We run VASP 6.6.1 with PBEsol at several values of the biaxial strain in the (111) plane until the maximum zone-centre phonon frequency without LO shift of MgS (rock salt) lies within 1.00 cm⁻¹ of 222.32 cm⁻¹. We restrict the calculations to the settings 0, +0.75, +1.5 and +2.25 %, since the setup admits no others.

The first run, at +1.5 %, gives 229.47 cm⁻¹. We are above the target and do not yet know the direction, so we probe 0 %. The result is 244.48 cm⁻¹.

A straight line through the last two runs reaches the target at about +2.21 %. The nearest available setting is +2.25 %, and it gives 221.71 cm⁻¹. That meets the tolerance, so no further run is needed.